We search 15 crystals of four elements for a formation energy of −1.67 eV/atom, within 0.07 eV/atom, calculating one candidate at a time with PBE in VASP 6.6.1.

Known from earlier work, the volume per atom of each candidate is shown below.

```
candidate,volume per atom (Å³)
Ca4LiGaAs4 (Cm),24.6
Ti2FeNiO6 (R3),10.4
Sr3CdFe2O6 (C2/m),14.5
Ti4P2IBr (P-6m2),18.0
Zr18FeCo4Si4 (Pm),19.1
Al2FeBi3O9 (P4/mmm),11.1
K6TaNbO16 (C2),16.0
AlGaSbN (Pmc2_1),18.8
ZrHf2Ni3Si3 (P2_1/m),14.8
In5AsP3N (P1),24.6
ZrHf4C2N3 (Imm2),12.1
YScInN3 (I4mm),13.2
ZrHf3TiN5 (Imm2),11.4
LiCdPO4 (I-4),13.8
LiAgI2O6 (P3),16.9
```

For crystals of four elements, previous calculations show a trend: the volume per atom and the formation energy mostly rise together. A larger volume per atom therefore suggests a higher formation energy.

For ZrHf4C2N3, calculated first, the result is −1.50 eV/atom. This is too high, so a crystal with a smaller volume per atom is next: Al2FeBi3O9, with 11.1 Å³. It gives −1.68 eV/atom. Al2FeBi3O9 reaches −1.68 eV/atom, which meets the target of −1.67 eV/atom. This took two runs in total.